# Adjusting pressure to reach a chosen lattice parameter c in ZnPb2Te3 (I4/mmm)

The aim of this search is to find the pressure at which the lattice parameter c of ZnPb2Te3 (I4/mmm) reaches 18.225 Å, within 0.010 Å. Each setting is checked by a calculation with r2SCAN in VASP. No runs can be made between the listed settings, which are 0, 0.5, 1 and 2 GPa.

The search begins at 0 GPa, where the calculation gives 18.464 Å. The latest result is too high. The next setting is taken from the side indicated by the fact that pressure usually shortens the lattice parameters, so the search proceeds to 1 GPa, where the value is 18.334 Å. A straight line through the last two runs reaches the target at about 1.84 GPa. The nearest available setting is 2 GPa, which gives 18.224 Å. This result lies within the tolerance around the target of 18.225 Å, so the search stops here after three runs.